**Maximum zone-centre phonon frequency without LO shift across crystals of space group I4/mmm: finding a match to the target**

The search covers 8 crystals of space group I4/mmm, looking for a maximum zone-centre phonon frequency without LO shift of 129.2 cm⁻¹ within 8.0 cm⁻¹, and each candidate is calculated individually with PET-OMAD-S in UPET. The mean atomic mass is already known for every candidate and is listed below.

```
candidate  mean atomic mass (u)
LiAu2As2                  110.1
LaNi2Si2                   62.5
HfAu2                     190.8
Sn4PbSe5                  107.7
TaGe2                     108.7
Sc3AlN4                    27.2
KCu2Se2                    64.8
Cd2SnS3                    73.3
```

Earlier results for crystals of space group I4/mmm show that those with a higher mean atomic mass mostly have a lower maximum zone-centre phonon frequency without LO shift, which helps guide the choice of the next candidate.

Starting with LiAu2As2, the calculation gives 267.4 cm⁻¹.

As the result lies above the target, the search continues with HfAu2, where the mean atomic mass is higher at 190.8 u, and obtains 136.9 cm⁻¹.

That matches the target of 129.2 cm⁻¹, and the search ends after two runs.